Search for the share of Al replaced by Ga that sets the volume per atom of Al3InSb4 (P-43m)

We determine, with PBEsol calculations in VASP, the share of Al replaced by Ga that brings the volume per atom of Al3InSb4 (P-43m) to 30.185 Å³ within 0.020 Å³. Calculations are available only at 0, 33.3, 66.7 and 100 %.

The search begins at 33.3 %, with a result of 30.369 Å³. Being above the target, this result alone does not show which way to move. A run at 100 % gives 30.070 Å³. The last two runs, joined by a straight line, point to about 74 %. At 66.7 %, the nearest available setting, the result is 30.185 Å³. The result lies within the tolerance, so the search stops here.

Below, the runs described in this section are listed in the order of execution.

| share replaced (%) | volume per atom (Å³) |
|---|---|
| 33.3 | 30.369 |
| 100 | 30.070 |
| 66.7 | 30.185 |